Locating a prescribed density among crystals that contain oxygen

Question: which of the 13 crystals that contain oxygen has a density of 3.22 g/cm³, within 0.20 g/cm³? The density is calculated with vdW-DF-C09 in SIESTA 5.4.2, one candidate at a time. Known in advance, the mean atomic mass of every candidate:

| candidate | structure | mean atomic mass (u) |
|---|---|---|
| VMoO5 | I4mm | 32 |
| KGaO2 | R-3m | 35 |
| Li2TaSbO6 | R-3 | 41 |
| ScAlBi2O6 | R3 | 59 |
| Cd2SO | P4/mmm | 68 |
| In2MoO6 | P-31m | 47 |
| HfPbO3 | cubic perovskite | 87 |
| HfTiPb2O6 | P4/mmm | 74 |
| LuAlO3 | R3c | 50 |
| CdMoSnO6 | P312 | 47 |
| TiO2 | fluorite | 27 |
| NbCuO3 | R-3c | 41 |
| MgZn2O3 | I-4m2 | 34 |

In earlier results for crystals that contain oxygen, the density is mostly higher where the mean atomic mass is higher. This is used to select among the candidates.

Starting with NbCuO3, the density comes out as 6.17 g/cm³. The result exceeds the target. Next: VMoO5, whose mean atomic mass is lower (32 u). Result: 3.29 g/cm³. This meets the target of 3.22 g/cm³, so the search ends with this crystal.